Which of 8 crystals of space group Immm that contain oxygen has a density of 6.73 g/cm³, within 0.05 g/cm³? We calculate the density with PBE in VASP, one candidate at a time. The following list shows the mean atomic mass, known for all candidates.

\begin{tabular}{lr}
\hline
candidate & mean atomic mass (u) \\
\hline
Ba2PdO3 & 71.51 \\
Ca2PdO3 & 39.10 \\
TiGe3O8 & 32.81 \\
Nb3CrO8 & 38.23 \\
Ce2ZrO6 & 51.94 \\
Ge3SnO8 & 38.72 \\
Sr2PdO3 & 54.94 \\
FePb2O3 & 86.37 \\
\hline
\end{tabular}

In crystals of space group Immm that contain oxygen, a higher mean atomic mass usually comes with a higher density, according to earlier results. The search relies on this.

The candidate Ge3SnO8 goes first and gives 6.13 g/cm³. Since the value is too low, we choose Ce2ZrO6, whose mean atomic mass is higher at 51.94 u. Its result is 6.76 g/cm³. That is within the tolerance, so this crystal is the one sought. The search stops here.